Question: which of 10 crystals of three elements has a formation energy of −1.3643 eV/atom, within 0.0600 eV/atom? The formation energy is calculated for one candidate at a time with WC in SIESTA. For each candidate, the mean nearest-neighbour distance is already known from earlier calculations:

| candidate | structure | mean nearest-neighbour distance (Å) |
|---|---|---|
| In2SbP | P3m1 | 2.63 |
| SiPb2C | R3m | 2.42 |
| ScInN2 | C2/c | 2.24 |
| Al5InN6 | Cm | 1.91 |
| Na4MgCu | I422 | 3.05 |
| In4Sb3P | P-4m2 | 2.74 |
| Co3Ru2Si10 | I4/mmm | 2.32 |
| NaLiS2 | P6_3/mmc | 2.45 |
| Zn3CdO4 | P-43m | 2.01 |
| MgPb2Br6 | P-3m1 | 2.93 |

Among crystals of three elements, a larger mean nearest-neighbour distance has mostly gone with a higher formation energy in earlier results, and the search uses this as a guide.

1. The first candidate is Co3Ru2Si10, and its formation energy comes out as −0.4249 eV/atom.
2. With the result too high, the search moves to Zn3CdO4, whose mean nearest-neighbour distance is 2.01 Å, a smaller value. It yields −1.4026 eV/atom.

Target of −1.3643 eV/atom met. This crystal is the one the search was after.